Ti2Al5Co (P4/mmm): maximum atomic spin moment controlled by pressure

We sought the pressure at which the maximum atomic spin moment of Ti2Al5Co (P4/mmm) reaches 0.265 μB within 0.007 μB, using LDA+SOC calculations in VASP 6.6.1. The structures entering these calculations had been optimized with PBEsol. Calculations are available only at the following settings: 0, 1.5, 3 and 4.5 GPa.

The first setting, 0 GPa, gives a value of 0.358 μB. A value above the target at the limiting setting restricted the search to the settings on the opposite side. Accordingly, 1.5 GPa was chosen for the second run, and it gave 0.314 μB. From a linear estimate based on the last two runs, the target should be reached near 3.2 GPa. The run at 3 GPa, the nearest available setting, gives 0.269 μB. This lies within the tolerance of the target value, and the search therefore stops here.